Among 11 crystals that contain zinc, the search looks for a shear modulus of 22.9 GPa, allowing 2.0 GPa. Each candidate is calculated separately with PBEsol+D3 in SIESTA 5.4.2. From earlier calculations, the volume per atom is known for each candidate. The values are:

| candidate | volume per atom (Å³) |
|---|---|
| ZnO (wurtzite) | 11.7 |
| ZnSiN2 (R3m) | 10.3 |
| Zn4SO3 (P-43m) | 13.3 |
| CdZnS2 (R3m) | 21.6 |
| Zn4TeSe3 (P-43m) | 23.6 |
| ZnO (rock salt) | 9.4 |
| ZnCdSe2 (R3m) | 25.1 |
| LiZnP (half-Heusler) | 15.0 |
| ZnS (zinc blende) | 19.1 |
| ZnO (P4_2/mnm) | 12.1 |
| LiZnN (half-Heusler) | 9.4 |

The search is guided by earlier results for crystals that contain zinc, in which a larger volume per atom mostly came with a lower shear modulus. For ZnCdSe2, the first candidate, the shear modulus is 16.6 GPa. Since the value is below the target, the search moves to a smaller volume per atom. CdZnS2, at 21.6 Å³, yields 23.4 GPa. With 23.4 GPa, CdZnS2 meets the target. The search ends after two runs.